# Finding the biaxial strain in the (010) plane that gives Ti3Cr3S (Cm) a chosen volume per atom

The volume per atom of Ti3Cr3S (Cm) is to reach 14.188 Å³ within 0.020 Å³. The biaxial strain in the (010) plane needed is found by calculations with PET-MAD-S 1.6 in UPET. Of all settings, only 0, +0.8, +1.6 and +2.4 % can be used for runs.

First run at 0 % gives 13.982 Å³. The value so far is too low. Since stretching a crystal usually gives it more volume, the next setting is +0.8 %, which gives 14.090 Å³. The last two runs, joined by a straight line, put the target near +1.53 %. At +1.6 %, the closest setting available: 14.196 Å³. The search is complete after three runs, as this result lies within tolerance.